**Crystals of three elements with a given mean nearest-neighbour distance**

Which of 11 crystals of three elements has a mean nearest-neighbour distance of 2.2595 Å, within 0.0300 Å? The mean nearest-neighbour distance is calculated for one candidate at a time with PET-OMat-S in UPET.

Known values of mean atomic mass for the candidates are as follows.

| candidate | structure | mean atomic mass (u) |
|---|---|---|
| Rb2Pt3Se4 | Fmmm | 119.1 |
| AlAsO4 | P-42_1m | 27.7 |
| TaNbP2 | C2 | 84.0 |
| CoNi3B2 | Fmm2 | 42.8 |
| Ga2SbAs | P-4m2 | 84.0 |
| FeSiGe | Cmmm | 52.2 |
| FeCoB2 | P2_1/m | 34.1 |
| Al5GaIn2 | Fmmm | 54.3 |
| CaGa2S4 | Cccm | 44.0 |
| NbCoSn | half-Heusler | 90.2 |
| HfTiSi2 | R-3m | 70.6 |

For crystals of three elements, earlier results indicate that the mean nearest-neighbour distance mostly rises with the mean atomic mass: a higher mean atomic mass usually means a larger mean nearest-neighbour distance. This informs the selection. Starting with TaNbP2, the result is 2.5377 Å. To lower the result, FeSiGe, with a lower mean atomic mass of 52.2 u, is calculated next: 2.4585 Å. The value is too high. FeCoB2 is calculated next, because its mean atomic mass of 34.1 u is lower. The result is 1.9611 Å. From the last two results, a linear estimate gives a mean atomic mass of about 45.0 u. The closest candidate left is CaGa2S4 (44.0 u), which gives 2.3966 Å. The last two results, joined by a straight line, point to a mean atomic mass near 40.9 u. Among those left, CoNi3B2 at 42.8 u is closest, and it gives 2.1203 Å. No untried candidate has a mean atomic mass between 42.8 u and 44.0 u, the interval in which the sought crystal is expected to lie according to the results so far and the rule guiding the search. The search therefore closed with CaGa2S4 as the closest case, at 2.3966 Å.